To find the biaxial strain in the (0001) plane at which the band gap of RbLaAsCl (R3m) is 1.778 eV, within 0.005 eV, I ran a series of calculations with PBE+D3(BJ) in CP2K. I should add that I can only run the calculations at -1, -0.5, 0, +0.5 and +1 % and at nothing in between.

To begin with I tried 0 %, which gave 1.836 eV. This was above the target, but with only one run I could not tell which direction to take, so I tried -1 % next and got 1.781 eV. Since this lies within the tolerance, the search was complete after two runs.